## Screening crystals that contain arsenic for a target density

We want to find, among 9 crystals that contain arsenic, one whose density is 3.9 g/cm³ to within 0.1 g/cm³. Each candidate is calculated in turn with r2SCAN+rVV10 in the unnamed plane-wave code.

We already have the mean atomic mass for all candidates, and it is listed here.

```
candidate       structure  mean atomic mass (u)
Al4As3P              Amm2                 45.46
AlGaAsP              Pmm2                 50.65
TiCoAs       half-Heusler                 60.57
As2Te3               C2/m                106.53
FeAsS              P2_1/c                 54.28
As2S3                C2/m                 49.20
MoAs                 Pnma                 85.44
Ga2In3As3P2           R3m                 77.06
GaAsP2Te6              R3                 97.22
```

Among crystals that contain arsenic, a higher mean atomic mass has mostly gone together with a higher density in earlier results. We use this to choose the next candidate.

The search begins with FeAsS, at 6.4 g/cm³. Because the result is too high, we choose Al4As3P next, whose mean atomic mass of 45.46 u is lower. Its value is 3.4 g/cm³. The linear estimate from the last two results is a mean atomic mass of about 46.93 u, so we take As2S3, whose mean atomic mass of 49.20 u is nearest among those left. It gives 3.7 g/cm³. Drawing a straight line through the two latest results suggests a mean atomic mass of roughly 51.69 u. The closest remaining crystal is AlGaAsP, at 50.65 u, which yields 3.9 g/cm³. This crystal therefore fulfils the search, which ends after four runs.